For BaZrO3 (cubic perovskite), the question is which pressure gives a mean nearest-neighbour distance of 2.2610 Å, within 0.0030 Å. Calculations with PBE, run in Quantum ESPRESSO 7.5, are used to answer it. Calculations are available only at the following settings: 0, 3, 6 and 12 GPa.

A first calculation at 0 GPa yields 2.2908 Å.

The value so far is too high. Since pressure usually brings the atoms closer together, the next setting to try is 6 GPa, which gives 2.2629 Å.

This is close enough to 2.2610 Å to stop, after two runs in total.